At which biaxial strain in the (110) plane does the mean nearest-neighbour distance of GaAs (zinc blende) reach 2.512 Å, within 0.002 Å? We answer this with PBE calculations in GPAW. We can only run the calculations at -1, 0, +1 and +2 %.

First setting: 0 %. Result: 2.498 Å. The current value is too low. From physics, stretching a crystal usually moves its atoms apart. That points us to +1 %, and the run gives 2.504 Å. Following a straight line through the two latest results, the target should lie near +2.3 %. The run at +2 %, the nearest setting, gives 2.511 Å. That is within the tolerance, and the search ends after three runs.